There are 16 crystals of space group P2/m to choose from. We want one whose mean nearest-neighbour distance is 2.6750 Å, within 0.0400 Å, and we calculate one candidate at a time with MACE-MPA-0 in MACE. The table below gives the mean atomic mass of each candidate, which is known in advance.

| candidate | mean atomic mass (u) |
|---|---|
| Al5Ni2Ru3 | 56 |
| Ru5Si3Ge2 | 73 |
| Nb5W | 108 |
| TaNbMo2 | 116 |
| ScInTe2Se | 99 |
| CaTiCd4Sb4 | 102 |
| MnFeB8 | 20 |
| TiTa2VC4 | 64 |
| ZrW2Mo | 139 |
| MnCu5 | 62 |
| KLaZrTiO6 | 41 |
| SiGeSn2O8 | 39 |
| Ga3SbAs2 | 80 |
| ZnGaS2Cl | 47 |
| HfPtTe2Se2 | 131 |
| MgCoPt2O4 | 67 |

For crystals of space group P2/m, earlier results suggest a pattern. Where the mean atomic mass is higher, the mean nearest-neighbour distance is mostly larger as well. We let this guide the search.

Our first calculation is for MgCoPt2O4. The mean nearest-neighbour distance is 1.9498 Å. The value is below the target. We therefore choose ZrW2Mo, which has a higher mean atomic mass of 139 u, and obtain 2.7687 Å. Following the straight line through the last two results leads to a mean atomic mass near 131 u. The best match left is HfPtTe2Se2, at 131 u. Its value is 2.6692 Å. This crystal meets the target of 2.6750 Å. The search took three runs.